# Tuning the density of InN (wurtzite) through the biaxial strain in the (11-20) plane

At what biaxial strain in the (11-20) plane does the density of InN (wurtzite) come to 7.06 g/cm³, within a tolerance of 0.02 g/cm³? This is settled by calculations at the WC level in Quantum ESPRESSO. Calculations are, however, available only at -3.6, -2.4, -1.2 and 0 %, so the answer must be drawn from these settings alone.

The first run, at 0 %, gives 6.92 g/cm³. −2.4 % is the setting taken next. The reasoning is straightforward: the value is at present too low, and stretching a crystal usually lowers its density. At −2.4 % the calculation gives 7.09 g/cm³. Between −2.4 % and 0 % the target must be crossed, and so −1.2 % is chosen next. The result is 7.01 g/cm³. Although the target of 7.06 g/cm³ is bracketed by the results for −2.4 % and −1.2 %, two neighbouring settings, it is not matched within the tolerance by either. The best available is −2.4 %, at 7.09 g/cm³. A linear estimate places the target at about −1.9 %.